Our target is an effective hole mass of 0.213 mₑ, within 0.010 mₑ, among 10 crystals of space group Cm. Candidates are calculated one at a time with PBE+D3(BJ) in CP2K. Structural relaxation was carried out separately, with PBE, ahead of these calculations. Earlier calculations give the minimum direct gap for every candidate, as summarised in the following table.

| candidate | minimum direct gap (eV) |
|---|---|
| Al5BP6 | 1.218 |
| AlIn3B2P6 | 0.575 |
| MgZn2CdTe4 | 1.055 |
| AlGa5N6 | 2.053 |
| La4S5O | 2.443 |
| MgZn4CdO6 | 0.743 |
| Al8GaInP10 | 1.556 |
| Al8GaInAs10 | 1.171 |
| Al8GaInSb10 | 0.760 |
| Al5GaP6 | 2.031 |

In earlier results for crystals of space group Cm, candidates with a larger minimum direct gap mostly also had a larger effective hole mass, so we let the minimum direct gap steer the search.

1. The search starts with MgZn4CdO6, which gives 0.475 mₑ.
2. To bring the result down, we pick a crystal with a smaller minimum direct gap, namely AlIn3B2P6 (0.575 eV), and obtain 0.218 mₑ.

This is within the tolerance of the target value, so this crystal is the one we were looking for, found after two runs.